The volume per atom of BiO2 (C2/c) should come to 14.204 Å³, within 0.020 Å³. I search over the strain along [001] under uniaxial stress, with PBEsol in VASP 6.6.1. Runs are possible at 0, +1, +2 and +3 % only.

The first run, at +3 %, gives 14.435 Å³. I need to correct a value that is too high. Given that stretching a crystal usually gives it more volume, the setting to try is +1 %. It yields 14.207 Å³. This result is within the tolerance, so no further runs are needed.